Calculations with r2SCAN, performed in GPAW, are used to determine the biaxial strain in the (001) plane at which RbSr3AsSe2 (P4/mmm) attains a density of 3.933 g/cm³, to within 0.010 g/cm³. The set of settings at which calculations were possible is limited to -3, -2, -1 and 0 %.

The starting point is 0 %, for which the calculation returns 3.723 g/cm³. At this stage the result is too low. It is known that stretching a crystal usually lowers its density, and the search therefore moves to -1 %. This setting gives 3.791 g/cm³. The last two results, joined by a straight line, indicate a setting of about -3.1 %. The next run uses the closest available value, -3 %, and gives 3.933 g/cm³. With this result inside the tolerance, the search is complete after three runs.